### Setting the number of layers so that GaInSe2 (P-3m1) has the required band gap

We seek the number of layers at which GaInSe2 (P-3m1) has a band gap of 1.640 eV (tolerance 0.050 eV). The band gap is calculated with PBE+D3(BJ), using GPAW 26.7.0. We may carry out runs at 1, 2, 3 and 4 layers and at no intermediate or additional settings.

At 4 layers the result is 0.675 eV. Since the first run was already at an end of the range and came out too low, all remaining settings lie on one side. 3 layers is next and gives 0.829 eV. Not far enough yet. Going on to 2 layers gives 1.053 eV. Continuing in the same direction, at 1 layer the result is 1.615 eV. This falls within the tolerance, which ends the search.